Here we search for the biaxial strain in the (100) plane that gives Ti3Nb (Imm2) a Fermi velocity of 2.789 ×10⁵ m/s, within 0.008 ×10⁵ m/s, using PBE in VASP. Only the settings -3, -2, -1 and 0 % are available for runs.

The first run, at −1 %, gives 2.698 ×10⁵ m/s. The value is too low. With only one run we cannot yet tell which direction raises it, so a second run follows at −3 %: 2.786 ×10⁵ m/s. The result is within the tolerance, so no more runs are needed. The search took two runs.